**Searching among crystals of four elements for a chosen maximum zone-centre phonon frequency without LO shift**

Which of 13 crystals of four elements has a maximum zone-centre phonon frequency without LO shift of 297.8 cm⁻¹, within 20.0 cm⁻¹? To answer this, PET-OMAD-S calculations are run in UPET on one candidate after another. For each candidate, the mean nearest-neighbour distance is already known from earlier calculations. These values are listed below.

| candidate | structure | mean nearest-neighbour distance (Å) |
|---|---|---|
| Hf2TaNbSi4 | Pmmm | 2.61 |
| AlGa3PN3 | P3m1 | 1.98 |
| HfTi2NbSi4 | Pmmm | 2.60 |
| AlTlPN | R3m | 2.19 |
| ScAl2B5P8 | Cm | 2.07 |
| Zn2Be2Te3S | Cm | 2.33 |
| Ta2NbSi2C5 | Imm2 | 2.08 |
| AlGaInAs3 | Imm2 | 2.49 |
| BaGaCuP2 | I-4m2 | 2.60 |
| Sr2TiSnO6 | P4/mmm | 2.12 |
| Sc2GeTe2S2 | Imm2 | 2.57 |
| Zn3Be2TeS4 | R3m | 2.25 |
| Cd3TeSeS | Imm2 | 2.62 |

Among crystals of four elements, earlier results show that those with a larger mean nearest-neighbour distance mostly have a lower maximum zone-centre phonon frequency without LO shift. This trend guided the choice of candidates.

As a starting point, Ta2NbSi2C5 is calculated, giving a maximum zone-centre phonon frequency without LO shift of 742.9 cm⁻¹. The value exceeds the target, and the search therefore moves to a larger mean nearest-neighbour distance. For Cd3TeSeS, with a mean nearest-neighbour distance of 2.62 Å, the result is 246.6 cm⁻¹. A straight line through the last two results puts the target at a mean nearest-neighbour distance of about 2.56 Å. Of the remaining candidates, Sc2GeTe2S2 comes nearest, with 2.57 Å, and it gives 288.2 cm⁻¹. With this result the search is complete: this crystal is the one that was looked for, and it took three runs to find it.